Locating the target mean nearest-neighbour distance in a screen of crystals that contain tellurium

The task is to find, among 10 crystals that contain tellurium, one with a mean nearest-neighbour distance of 2.72 Å within 0.02 Å. The mean nearest-neighbour distance is calculated with PET-MAD-S 1.6 in UPET 0.3.1, candidate by candidate. Known mean atomic masses of the candidates:

| candidate | structure | mean atomic mass (u) |
|---|---|---|
| ReMoTe2S2 | Imm2 | 100.2 |
| AgTe | zinc blende | 117.7 |
| Cd3Te2Se | C2/m | 111.9 |
| GaAgTe2 | I-42d | 108.2 |
| Cd2TeSe | P-6m2 | 107.8 |
| Mg5Te4S | R3m | 66.4 |
| Zn2Cd2TeSe2S | Pmm2 | 84.1 |
| CdPbTe2 | Fd-3m | 143.7 |
| HgSn2Pb2Te5 | P4mm | 149.0 |
| WTeS6 | P4/mmm | 63.0 |

The choice is guided by earlier results for crystals that contain tellurium: there, a higher mean atomic mass mostly means a larger mean nearest-neighbour distance.

CdPbTe2 comes first and gives 3.11 Å. Since the value is too high, we pick ReMoTe2S2, whose mean atomic mass is lower at 100.2 u. The result is 2.50 Å. The last two results, joined by a straight line, point to a mean atomic mass near 115.9 u. Among those left, AgTe at 117.7 u is closest, and it gives 2.71 Å. This crystal is therefore the one looked for. Search complete after three runs.